**Search over share of N replaced by As for the lattice parameter c of GaN (wurtzite)**

At which share of N replaced by As does GaN (wurtzite) have a lattice parameter c of 5.1877 Å? Tolerance 0.0700 Å. Runs use r2SCAN+rVV10 in the unnamed plane-wave code. Settings are limited to 0, 33.3, 50, 83.3 and 100 %. Other values cannot be run.

First run at 50 %: 5.8290 Å.
Too high. One run does not show which way to go. Second run at 83.3 %: 6.3154 Å.
A line through the last two points hits the target near 6 %. Closest option is 0 %. Got 5.1733 Å.
Close enough to 5.1877 Å. Search done after three runs.